**Tuning the in-plane stress of Si7Ge (R3m) through the biaxial strain in the (0001) plane**

I wanted to find the biaxial strain in the (0001) plane at which Si7Ge (R3m) has an in-plane stress of 3.036 GPa (tolerance 0.400 GPa), so I ran VASP with LDA at several settings. The settings available to me are -2, -1, +1 and +2 %, and nothing in between.

My first run, at -2 %, gave -4.549 GPa. The last result was too low, and since more stretching needs more tensile stress, -1 % was the sensible next setting. That run gave -2.164 GPa. A straight line through the last two runs reaches the target at about +1.2 %. The nearest setting I could use was +1 %, and it gave 2.179 GPa. Still not far enough, so I pushed on to +2 %, which gave 4.133 GPa. I could not find a setting within the tolerance. The target, 3.036 GPa, lies between what I got for +1 % and for +2 %, which are next to each other in the list. +1 % is closer, with 2.179 GPa, and linear interpolation suggests the target would be reached near +1.4 %.